**Finding the biaxial strain in the (0001) plane that gives MoS2 (P6_3/mmc) a target minimum direct gap**

Find the biaxial strain in the (0001) plane for which the minimum direct gap of MoS2 (P6_3/mmc) is 1.38 eV, to within 0.03 eV. The minimum direct gap comes from PBE+D3(BJ) calculations in VASP 6.6.1. The available settings are -3, -1.5, 0, +1.5 and +3 %. There are no runs at any other setting.

Starting point: 0 %, which gives 1.71 eV. That is too high, and one run does not tell us which way to go. So a second run at +3 %: it gives 1.40 eV. This lies within the tolerance of the target, and the search is done.